## Finding the pressure that gives GaAlP2 (P3m1) a target density

At what pressure does the density of GaAlP2 (P3m1) reach 3.472 g/cm³, to within 0.010 g/cm³? This is answered with a series of PET-OMAD-S+D3(BJ) calculations in UPET 0.3.1. Calculations can be carried out only at 0, 2, 4 and 8 GPa, so any answer is restricted to these settings.

The first run, at 2 GPa, gives 3.406 g/cm³. At this point the result is too low. It is known that pressure raises the density, so the search moves to 8 GPa, obtaining 3.604 g/cm³. A linear estimate from the last two results puts the target at roughly 4.0 GPa, so the next run is at 4 GPa. It gives 3.476 g/cm³. With 3.476 g/cm³ at 4 GPa, the target of 3.472 g/cm³ is met and the search stops after three runs.